### Tuning the volume per atom of Al5AsP4 (I-4) through the biaxial strain in the (001) plane

Question: at which biaxial strain in the (001) plane does the volume per atom of Al5AsP4 (I-4) reach 21.221 Å³, within 0.030 Å³? Calculations with GFN1-xTB in tblite answer it. Calculations can be done at -3, -2, -1 and 0 % and at no other settings.

A first run at 0 % yields 21.432 Å³.

The value so far is too high. Since stretching a crystal usually gives it more volume, the next run uses -1 %, which gives 21.224 Å³. The result is within tolerance, which ends the search after two runs.